Search for a target formation energy among crystals of space group Immm

Which of 11 crystals of space group Immm has a formation energy of -2.34 eV/atom, within 0.05 eV/atom? The formation energy is calculated with PBE in the unnamed code, one candidate at a time. The mean nearest-neighbour distance of each candidate, known from earlier calculations, is listed below.

```
candidate   mean nearest-neighbour distance (Å)
Sc2InN3                                  2.2443
Ni2RuSi6                                 2.3666
Si3GeO8                                  1.7875
Zr2TiSe6                                 2.7389
Ti2MoN3                                  2.1086
ZnPb2TeSe2                               2.9290
Mn2Ni5                                   2.5009
Cd3Se2S                                  2.7942
Mg3Cu2O5                                 2.1160
HfTa2C3                                  2.2511
TbIrSi2                                  2.5507
```

The choice is guided by earlier results for crystals of space group Immm, in which a larger mean nearest-neighbour distance mostly coincides with a higher formation energy. We start with Zr2TiSe6, which gives -0.92 eV/atom. The value is too high, so we turn to Ti2MoN3, whose mean nearest-neighbour distance is smaller at 2.1086 Å. Its result is -1.20 eV/atom. This lies above the target. With its smaller mean nearest-neighbour distance of 1.7875 Å, Si3GeO8 is calculated next and gives -2.32 eV/atom. The crystal matches the target value -2.34 eV/atom within the tolerance, which ends the search.